To find the thickness of a film with (001) faces at which MgC2 (I4/mmm) has an electron affinity of 4.78 eV (within 0.03 eV), I did a series of PBE runs with CP2K 2026.2. I should mention that the crystal structures were relaxed beforehand with r2SCAN, not with the method used here. The set-up only allows runs at 8.4, 11.2, 14.1 and 16.9 Å, so I can't check any intermediate values.

A first calculation at 8.4 Å came out at 4.25 eV. The opening run took the setting at one limit of the range and fell short. Every remaining candidate therefore lay on one side, and 14.1 Å came next, giving 4.69 eV. That step went the right way but not far enough, so I went further, to 16.9 Å, which gave 4.79 eV. That falls within the tolerance, so no further runs were needed.

In case it's useful, here is the full set of runs, in the order they were done.

```
thickness (Å)	electron affinity (eV)
8.4	4.25
14.1	4.69
16.9	4.79
```